## Screening crystals of space group Pma2 for a target band gap

Using PBEsol in Quantum ESPRESSO 7.5, candidates from 8 crystals of space group Pma2 are calculated one after another to find a band gap of 1.19 eV, within 0.05 eV. For every candidate, the known mean atomic mass is given in the following table.

| candidate | mean atomic mass (u) |
|---|---|
| LaTe2 | 131 |
| BaPbO2 | 94 |
| LiAgH2O2 | 25 |
| La2CuAgSe4 | 96 |
| NaAgH2O2 | 27 |
| SrPbO2 | 82 |
| KAgH2O2 | 30 |
| Ga2Tl2TeSeS2 | 102 |

Earlier results for crystals of space group Pma2 show that those with a higher mean atomic mass mostly have a smaller band gap, and this guides the choice. The search opens with LaTe2, which gives 0.00 eV. Since the result is below the target, the next candidate has a lower mean atomic mass. The choice is KAgH2O2 (30 u), which gives 1.20 eV. That value lies close enough to 1.19 eV, and this crystal ends the search after two runs.